## Biaxial strain in the (100) plane and the volume per atom of Cd2SnO4 (Pbam)

Question: at which biaxial strain in the (100) plane does the volume per atom of Cd2SnO4 (Pbam) reach 12.33 Å³, within 0.04 Å³? Calculations with r2SCAN in the unnamed plane-wave code answer it. The set of possible settings is fixed. It consists of -2.4, -1.2, 0, +1.2 and +2.4 %.

First run: 0 %, giving 12.68 Å³. Because stretching a crystal usually gives it more volume and the current value is too high, the next setting to try is −2.4 %. This yields 12.33 Å³. This lies within the tolerance. The search ends.